Goal: a density of 5.2 g/cm³, within 0.1 g/cm³, among 12 crystals of space group P-4m2. One candidate per run, calculated with PBE+D3 in SIESTA 5.4.2.

Known mean atomic mass for all candidates:

```
candidate   mean atomic mass (u)
AlInAs2                       73
MgHgBr4                       91
HgCdTe2                      142
GaAlP2                        40
MgZnS2                        38
MgZn2CdTe4                    97
GaInAs2                       84
In2AsP                        84
Cd2TeSe                      108
CdHgS2                        94
MgHgCl4                       61
Ga2AsP                        61
```

Within crystals of space group P-4m2, candidates with a higher mean atomic mass have mostly shown a higher density in earlier results, which directs the selection.

Run 1: Ga2AsP, giving 4.6 g/cm³.

To raise the result, AlInAs2 is tried, with a higher mean atomic mass of 73 u. It gives 4.6 g/cm³.

The result lies below the target, so the search moves to a higher mean atomic mass. MgHgBr4, at 91 u, gives 4.6 g/cm³.

Too low. A candidate with a higher mean atomic mass is next, Cd2TeSe (108 u), which gives 5.6 g/cm³.

A straight line through the last two results puts the target at a mean atomic mass of about 101 u. Of the remaining candidates, MgZn2CdTe4 comes nearest (97 u) and gives 5.2 g/cm³.

This crystal is the match, found after five runs.